Among 9 films that contain germanium, we look for an ionisation energy of 4.68 eV within 0.04 eV, running r2SCAN calculations in VASP for one candidate at a time. All structures have already been relaxed with PBEsol, and we use them as they are. Earlier calculations provide the band gap of each candidate, listed below.

| candidate | crystal structure | film | band gap (eV) |
|---|---|---|---|
| Si2GeSn(11-20) | P3m1 | 4.1 Å, H-capped | 2.82 |
| GeSnN2(010) | Ima2 | 7.7 Å | 1.55 |
| GeTe(11-20) | R3m | 8.3 Å | 0.68 |
| GeSnTe2(010) | Cm | 8.6 Å | 0.61 |
| SiGe2Sn(11-20) | R3m | 8.2 Å, H-capped | 1.33 |
| CdCu2GeSe4(100) | I-42m | 14.3 Å | 0.87 |
| MgGeN2(100) | Pna2_1 | 13.7 Å | 1.83 |
| Hg5Si2Ge3S5(11-20) | – | 9 Å, Si at the surface | 0.72 |
| Ge3C(11-20) | R3m | 3.6 Å | 0.61 |

The choice follows a trend from earlier results for films that contain germanium: where the band gap is larger, the ionisation energy is mostly higher.

First we calculate GeSnN2(010) and obtain 4.86 eV. To bring the value down, we take SiGe2Sn(11-20), a crystal with a smaller band gap of 1.33 eV. The result is 4.68 eV. This crystal meets the criterion, and the search closes.